In this section, the biaxial strain in the (001) plane was sought at which the density of NbVO4 (I4_1md) reached 5.461 g/cm³ to within 0.010 g/cm³. The runs were made with PBEsol in VASP. Calculations could be performed at -2, -1, 0, +1 and +2 %, and at these settings alone.

Starting at 0 %, the calculation gave 5.338 g/cm³. Because stretching a crystal usually lowers its density, and the value up to this point was too low, -1 % was taken as the next setting. It yielded 5.399 g/cm³. A straight line through the two most recent runs met the target at roughly -2.0 %. Since -2 % was the nearest available setting, it was taken next. It gave 5.460 g/cm³. This lay within the tolerance of the target, and the search ended there after three runs.